The question here is at which strain along [010] under uniaxial stress the band gap of AlIn2Se3 (P1) reaches 1.771 eV, within 0.009 eV. It is answered with MVS calculations in VASP 6.6.1. The geometries are taken from an earlier relaxation carried out with HSE06+D3. For this question the available runs cover 0, +1.2, +2.4 and +3.6 % only.

At 0 %, the starting point, the calculation yields 1.955 eV. Too high at the extreme setting, so the next run moves inward. At +1.2 % the result is 1.894 eV. A linear estimate from the last two results puts the target near +3.6 %, so the next run is at +3.6 %, the closest setting available, and gives 1.774 eV. The value is close enough to the target of 1.771 eV, which ends the search after three runs.